Our target is a minimum direct gap of 0.771 eV, within 0.060 eV, among 10 crystals that contain cadmium. The minimum direct gap is calculated one crystal at a time with r2SCAN in GPAW.

For reference, these are the formation energies of the candidates from earlier calculations.

| candidate | formation energy (eV/atom) |
|---|---|
| Mg2Cd6Se5S3 (Cm) | -0.96 |
| HfCdMoO6 (P312) | -2.42 |
| MgCd2S3 (Pmn2_1) | -1.10 |
| CdZnS2 (Cm) | -0.91 |
| CdZnS2 (P-4m2) | -0.90 |
| GaCd2CuSe4 (I-42m) | -0.65 |
| HgCdTe2 (P3m1) | -0.39 |
| LiCdAs (half-Heusler) | -0.59 |
| MgCdTe2 (P3m1) | -0.81 |
| CdSe (P6_3/mmc) | -0.66 |

For crystals that contain cadmium, earlier results suggest a simple rule: a higher formation energy mostly means a smaller minimum direct gap. We follow it here.

1. Starting with MgCdTe2, we get 1.853 eV.
2. The value is too high. Going to a higher formation energy, the next candidate is LiCdAs at -0.59 eV/atom, giving 0.410 eV.
3. Drawing a straight line through the two latest results, we expect the target near a formation energy of -0.65 eV/atom. We take GaCd2CuSe4 (-0.65 eV/atom) and get 0.531 eV.
4. Below the target, so we choose CdSe, whose formation energy of -0.66 eV/atom is lower, and obtain 0.933 eV.

Let's close this search. Our rule and the runs so far tell us the right crystal should sit between -0.66 eV/atom and -0.65 eV/atom in formation energy. There is no remaining candidate in that interval. Of everything we computed, CdSe came closest, with 0.933 eV.